## Elastic constant C13 across crystals that contain lanthanum: finding a match to the target

The search covers 15 crystals that contain lanthanum, looking for an elastic constant C13 of 59.80 GPa within 2.00 GPa, and each candidate is calculated individually with MACE-MPA-0 in MACE 0.3.16.

The table below lists the formation energy for each candidate, taken from earlier calculations.

| candidate | structure | formation energy (eV/atom) |
|---|---|---|
| LaScAlGaO6 | R3 | -3.076 |
| LaCeTeO2 | I4mm | -3.033 |
| LaLuScAlO6 | R3 | -3.436 |
| YbLaAl2O6 | P-3m1 | -3.006 |
| LaMgNO | P4/mmm | -1.795 |
| La3YCl4O4 | I4mm | -3.290 |
| La2Al8Ru | P4/mmm | -0.400 |
| LaSc2AlO6 | R32 | -3.331 |
| LaScB2Se6 | R-3 | -0.881 |
| LaYTe3 | P3m1 | -1.388 |
| Na2LaNdO4 | I-4m2 | -2.810 |
| LaCuPO | R-3m | -1.831 |
| La2Be3As4 | P-6m2 | -0.604 |
| La2Ti2TeO5 | P4/mmm | -2.668 |
| La4P2S3 | P-6m2 | -1.619 |

The choice of candidates is guided by earlier results for crystals that contain lanthanum, in which a higher formation energy has mostly gone together with a lower elastic constant C13.

1. The first candidate is La3YCl4O4, and its elastic constant C13 comes out at 46.76 GPa.
2. That is too low, so the next candidate should have a formation energy that is lower: LaLuScAlO6, with -3.436 eV/atom. It gives 58.99 GPa.

This is the crystal we were looking for, so the search stops here.